TiCo6Ge6 (P6/mmm): finding the biaxial strain in the (11-20) plane that gives a chosen mean nearest-neighbour distance

This section determines the biaxial strain in the (11-20) plane at which TiCo6Ge6 (P6/mmm) attains a mean nearest-neighbour distance of 2.413 Å, with a tolerance of 0.004 Å. All runs use MACE-MPA-0 in MACE 0.3.16. The available runs are limited to -2, -1, 0, +1 and +2 %.

We begin at 0 %. The result is 2.434 Å.

The current value is too high. Since stretching a crystal usually moves its atoms apart, the setting should move accordingly. The next run uses -1 %. Its value is 2.414 Å.

The tolerance is satisfied. The search therefore ends.